### Target band gap of Zn3TeSeS (Cm) via control of strain along [010] under uniaxial stress

This search determines the strain along [010] under uniaxial stress that brings the band gap of Zn3TeSeS (Cm) to 0.85 eV, within 0.01 eV. Calculations use PBE and are performed in VASP. Runs are available only at the following settings: -2.4, -1.6, -0.8 and 0 %.

Starting at 0 %, the result is 0.97 eV.

First run: boundary setting, value too high. Consequently only one direction is open. The next run, with −1.6 %, returns 0.89 eV.

Assuming a linear dependence between the last two runs gives −2.40 %. The closest setting available, −2.4 %, yields 0.85 eV.

This meets the target within the tolerance, which concludes the search.